At what share of P replaced by Bi does the maximum gap near the Fermi level of GaP (zinc blende) come to 2.03 eV, within 0.06 eV? Calculations with HSE06 in the unnamed code will settle this. It is worth stating the constraint explicitly: the only settings available for runs are 0, 3.7, 6.25 and 12.5 %.

At 0 %, the starting point, the result is 2.27 eV. With the first run at one end of the range and its value too high, there is only one direction left to search. 6.25 % comes next and yields 1.83 eV.

From a linear estimate based on the last two runs, the target should lie near 3.4 %. The run at 3.7 %, as close as the settings allow, gives 2.03 eV. The result is close enough to the target of 2.03 eV, and no further runs are needed.